Selecting from crystals that contain antimony by minimum direct gap

Which of 10 crystals that contain antimony has a minimum direct gap of 0.690 eV, within 0.030 eV? The minimum direct gap is calculated with GLLB-SC in GPAW 26.7.0, one candidate at a time. The structures were relaxed with a different method, rVV10, before these calculations.

For each candidate, the mean atomic mass is already available:

```
candidate,structure,mean atomic mass (u)
GeBi3SbTe7,P3m1,142.88
SnBiSbS4,R3m,82.53
In3GeSbSe7,P3m1,90.97
ScGe2SbS5,P3m1,52.48
ScGe2SbTe5,P3m1,105.55
BSbN2,C2/m,40.15
Ge2Sb2Te5,P-3m1,114.09
GeBiSbTe4,R3m,130.54
GeBi2Sb2Se7,P3m1,107.24
GeSb4Te7,P-3m1,121.07
```

Previous results for crystals that contain antimony suggest a link: a higher mean atomic mass mostly comes with a smaller minimum direct gap. The choice of candidates follows this. The first candidate is ScGe2SbTe5. Its minimum direct gap comes out as 0.794 eV. The result is above the target. A crystal with a higher mean atomic mass is next, Ge2Sb2Te5 at 114.09 u, and it gives 0.709 eV. This crystal meets the target, which ends the search after two runs.